### CdCu2SiTe4 (Aem2): finding the share of Te replaced by Se for a given formation energy

Which share of Te replaced by Se gives CdCu2SiTe4 (Aem2) a formation energy of -0.37 eV/atom, within 0.01 eV/atom? Runs with r2SCAN in the unnamed code settle this. Restrict the search to 0, 12.5, 62.5, 87.5 and 100 %, since these are the only settings at which runs can be carried out.

Run 1 at 12.5 %: -0.17 eV/atom. The result is too high. To find the direction a second run is needed: at 62.5 % it gives -0.27 eV/atom. Since the last step did not go far enough, 87.5 % is tried next, giving -0.34 eV/atom. Linearly, the target would lie at about 98 %. The closest setting available is 100 %. It gives -0.37 eV/atom. That lies within the tolerance, and the search is complete after four runs.